# Adjustment of share of P replaced by N to meet a volume per atom specification for Ga4AsP3 (Amm2)

The task is to locate the share of P replaced by N at which Ga4AsP3 (Amm2) reaches a volume per atom of 16.7 Å³, with a tolerance of 0.4 Å³. Calculations were done with MACE-MPA-0 in MACE. Runs are available only at 0, 33.3, 66.7, 83.3 and 100 %.

First, at 33.3 %: 19.0 Å³. A second point is needed to find the direction, as the value is too high. At 83.3 % it is 15.5 Å³. From the last two points, a linear estimate places the target at about 66 %. The run at 66.7 %, the closest setting, returns 16.6 Å³. That is within tolerance of the target, so the search stops here.